The strain along the line at right angles to a shortest lattice vector under uniaxial stress is sought at which InBiSe3 (single layer) has an ionisation energy of 6.11 eV, to within 0.01 eV. The ionisation energy is calculated with HSE06@PBE using GPAW. The calculations used structures previously relaxed with PBE. Runs can be performed at 0, +1.2, +2.4 and +3.6 %, and at no other setting.

At 0 %, the first run yields 6.04 eV.

The first run used the extreme setting at one end of the available range, and its value was already too low. Only settings on one side of it could therefore raise the value, and the next run used +2.4 %, which gave 6.11 eV. This is within the tolerance, and the search was stopped after two runs.